The question is which of 13 crystals of space group R3m has a band gap of 0.974 eV, within 0.100 eV. We calculate the band gap one candidate at a time with PBE in GPAW. We did not relax the structures in this step. That had already been done with PBEsol. The mean atomic mass of each candidate is already known and is listed below.

| candidate | mean atomic mass (u) |
|---|---|
| ScGaN2 | 35.67 |
| GeSnTe2 | 111.63 |
| GaBSbN | 54.08 |
| GaSbAsP | 74.34 |
| ZnHgTeSe | 118.14 |
| CdHgTeS | 118.16 |
| NaGaTeS | 63.09 |
| HfTiC | 79.46 |
| HfSi2N4 | 41.53 |
| Pt4TeS7 | 94.36 |
| CaHfO2F2 | 48.09 |
| Cd3HgTe3S | 119.08 |
| AlAgPt3O8 | 65.24 |

The choice is guided by earlier results for crystals of space group R3m, where a higher mean atomic mass usually came with a smaller band gap.

We start with Cd3HgTe3S. Its band gap is 0.345 eV.

Since the value is too low, we try GeSnTe2, which has a lower mean atomic mass of 111.63 u. Result: 0.348 eV.

Too low. Next is Pt4TeS7, whose mean atomic mass is lower at 94.36 u, and it gives 0.855 eV.

The result is below target, so a lower mean atomic mass is called for. HfTiC has 79.46 u and comes out at 0.000 eV.

HfTiC moved us further from the target, contrary to the rule of thumb. So mean atomic mass alone does not decide it, and we continue. We fell short, so the next pick has a lower mean atomic mass. That is NaGaTeS, with 63.09 u, giving 0.952 eV.

That matches the target of 0.974 eV, and the search ends with this crystal.